## Searching crystals that contain fluorine for a chosen shear modulus

This search goes through 10 crystals that contain fluorine to find one with a shear modulus of 24 GPa, within 1 GPa. The shear modulus is calculated with rVV10 in the unnamed plane-wave code, one candidate at a time. Before we start, let's look at the mean nearest-neighbour distance of each candidate, as found in earlier calculations.

```
candidate        structure  mean nearest-neighbour distance (Å)
HgH4C3NF2              P-1                                 1.44
PbH22C16Br6N2F2        P-1                                 1.34
CaCdPF              P4/nmm                                 2.55
SrCdPF              P4/nmm                                 2.62
PH2C8OF3               P-1                                 1.32
PNF2                Cmc2_1                                 1.57
GeSnF4                P2_1                                 2.03
PH2SeC8F3              P-1                                 1.36
SiH22C16Br6N2F2        P-1                                 1.32
AsPN2F4                 Cm                                 1.64
```

Since earlier results for crystals that contain fluorine show that a larger mean nearest-neighbour distance mostly comes with a higher shear modulus, the mean nearest-neighbour distance gives us a hint about where to look.

1. To start, we calculate PH2C8OF3 and obtain 6 GPa.
2. Because the result is too low, we choose CaCdPF, whose mean nearest-neighbour distance of 2.55 Å is larger. Its result is 24 GPa.

That value is close enough to the target of 24 GPa, and this crystal is the one the search was after. It took two runs.